The search covers 12 crystals of three elements and seeks an effective electron mass of 0.239 mₑ, within 0.010 mₑ, using PBEsol in GPAW 26.7.0 for one candidate after another.

For each candidate, the band gap is already known from earlier calculations:

```
candidate  structure  band gap (eV)
KTlCl2         P-3m1           3.50
Ba4TeSe3       Pm-3m           1.65
SiSn3O8         Immm           1.50
AlSbP2            Cm           0.34
SnSiO4        P6_3mc           2.98
ZrTeO4          Cmmm           1.14
AlGa5As6          Cm           0.56
MgHfO3          Cmce           3.22
Tl3Br2Cl       P-6m2           1.64
Mg3TeSe2       I-4m2           1.98
MgHCl       P6_3/mmc           2.90
In4SeS3           Pm           0.66
```

The search relies on a trend from earlier results for crystals of three elements: where the band gap is larger, the effective electron mass is mostly larger as well. Starting with SiSn3O8, the search obtains 0.222 mₑ. That is too low, so the next candidate has a larger band gap: Tl3Br2Cl, with a band gap of 1.64 eV. It gives 0.237 mₑ. With this match, the search concludes after two runs.